### A survey of crystals of three elements for a chosen effective hole mass

Calculations with LDA+U in SIESTA are used to identify which of 9 crystals of three elements reaches an effective hole mass of 2.7 mₑ, within 0.1 mₑ, by taking the candidates one at a time. It should be kept in mind that the geometries come from a prior relaxation with PBE.

Each candidate's band gap is available from earlier calculations, and the table that follows sets these values side by side.

| candidate | structure | band gap (eV) |
|---|---|---|
| BiAsO4 | Cmcm | 1.729 |
| Si2CO6 | C2 | 5.829 |
| HfNiO3 | R-3 | 3.233 |
| PbTiO3 | P4mm | 2.268 |
| ZrSn3O8 | P2 | 1.823 |
| NbAsO4 | Cmcm | 1.348 |
| MgCo7O8 | P3m1 | 0.624 |
| TiC2O6 | C222 | 2.779 |
| ZrHf3O8 | P1 | 3.647 |

Earlier results for crystals of three elements show that those with a larger band gap mostly have a larger effective hole mass as well. This trend guides the choice of which candidate to try next.

For the first candidate, MgCo7O8, the effective hole mass is found to be 0.8 mₑ.

The result falls short of the target. We therefore choose ZrHf3O8, with its larger band gap of 3.647 eV, and the calculation gives 2.3 mₑ.

That result is too low, so a crystal with a larger band gap comes next: Si2CO6, whose band gap is 5.829 eV. It gives 2.8 mₑ.

With that, the search is over, since this crystal matches the target within the tolerance after three runs.